The question addressed here was at which biaxial strain in the (001) plane the strain normal to the plane of ZnTe (zinc blende) would equal 0.792 % to within 0.100 %. It was answered with LDA calculations in VASP 6.6.1. The grid of settings comprised -1, -0.5, +0.5 and +1 % only.

A first calculation was made at -1 % and gave 1.125 %. Because a crystal that is stretched in a plane usually gets thinner across it, and the result up to that point was too high, +0.5 % was chosen next. It gave -0.567 %. From the last two points, a linear estimate put the target at roughly -0.70 %. The closest setting, -0.5 %, was used next and gave 0.564 %. Although the target of 0.792 % fell between the results of the adjacent settings -1 % and -0.5 %, neither was within the tolerance. The nearest result was 0.564 %, obtained with -0.5 %. Interpolating linearly gave an estimate of about -0.70 % for the target.